We seek, among 12 crystals that contain silicon, a crystal whose minimum direct gap equals 2.749 eV to within 0.200 eV. Each candidate is computed in turn with PBEsol+D3(BJ) in Quantum ESPRESSO. All structures had previously been relaxed at the PBEsol level. Below, the candidates are listed with their known mean atomic mass.

```
candidate         mean atomic mass (u)
SiO2 (fluorite)                  20.03
MgSiSb2 (Pna2_1)                 73.98
SiO2 (P3_221)                    20.03
SiO2 (P3_121)                    20.03
SiO2 (rutile)                    20.03
SiO2 (I4_1/amd)                  20.03
MgSiAs2 (Pna2_1)                 50.56
SnSiO4 (P2_1)                    35.13
SiO2 (C222_1)                    20.03
Ge2SiN4 (I-42d)                  32.77
SiGeO4 (P2_1/c)                  27.45
Si3N4 (P6_3/m)                   20.04
```

Within crystals that contain silicon, previous results link a higher mean atomic mass mostly to a smaller minimum direct gap. The next candidate is chosen with this in mind. For SiO2 (I4_1/amd), the first candidate, the calculated minimum direct gap is 6.768 eV. Since the value is too high, MgSiAs2 is tried next, having a higher mean atomic mass of 50.56 u. It yields 1.529 eV. Since the value is too low, Ge2SiN4 is tried next, having a lower mean atomic mass of 32.77 u. It yields 2.685 eV. This crystal is the one sought, and the search ends after three runs.